Among 12 crystals of three elements, one with a Debye temperature of 270.54 K, within 20.00 K, was sought by calculating candidates in sequence with MACE 0.3.16 and MACE-MPA-0.

Earlier calculations provide the following values of the mean nearest-neighbour distance for the candidates.

\begin{tabular}{lrr}
\hline
candidate & structure & mean nearest-neighbour distance (Å) \\
\hline
Cs3CuGe4 & Pmmn & 2.962 \\
LaNO4 & I4\_1/amd & 1.568 \\
AlGa2As3 & I-4m2 & 2.479 \\
In2AsP & P4/nmm & 2.747 \\
Mg3AsP & P-3m1 & 2.647 \\
TaPt4Ge & P-6m2 & 2.622 \\
NbMoAs4 & P2/c & 2.579 \\
Co2RhIr & R-3m & 2.616 \\
CoIrRu2 & P3m1 & 2.601 \\
Ta3Nb2C5 & C2/m & 2.232 \\
Hf3WO8 & C2/m & 2.083 \\
NbMoN2 & Pmm2 & 2.195 \\
\hline
\end{tabular}

Earlier results show a tendency among crystals of three elements: a larger mean nearest-neighbour distance mostly goes with a lower Debye temperature. This served as a guide for the choice. I began with CoIrRu2, which gave 483.71 K. To bring the value down, I chose Cs3CuGe4, whose mean nearest-neighbour distance is larger at 2.962 Å. Its result was 138.94 K. A straight line through the last two results put the target at a mean nearest-neighbour distance of about 2.824 Å. Of the remaining candidates, In2AsP came nearest (2.747 Å) and gave 259.62 K. This crystal is the one that was sought, and the search ended after three runs.